I want the longitudinal speed of sound of SnSe (rock salt) to come to 4.489 km/s, within 0.080 km/s, and I search for the share of Sn replaced by Ca that achieves this with PET-MAD-S 1.6 calculations in UPET. You can choose among 0, 25, 50, 75 and 100 %, since these are the settings at which runs can be done.

I begin with 50 %, which yields 4.316 km/s. The result falls short of the target, and a single run gives no direction. I therefore try 0 %, which yields 3.769 km/s.

By a straight line through the two most recent points, the target lies at about 66 %. At 75 %, the closest setting I can use, I get 4.730 km/s. The target of 4.489 km/s falls between the results of the neighbouring settings 50 % and 75 %, and neither lies within the tolerance. So I end without a match and note 50 % as the closest, with 4.316 km/s. Drawing a straight line between the two results, I estimate about 60 %.